Find the biaxial strain in the (001) plane at which Mn2FeCo3Ni6 (Pmm2) has a density of 8.40 g/cm³, within 0.01 g/cm³. The runs use MACE-MPA-0 in MACE. The available settings are limited to -0.8, 0, +0.8 and +1.6 %.

At 0 %, the first run gives 8.47 g/cm³. Because stretching a crystal usually lowers its density, a result that is too high calls for +1.6 % next. It gives 8.34 g/cm³. The last two runs, joined by a straight line, meet the target at about +0.86 %. At +0.8 %, the nearest setting, the result is 8.40 g/cm³. This lies within the tolerance, so the search ends after three runs.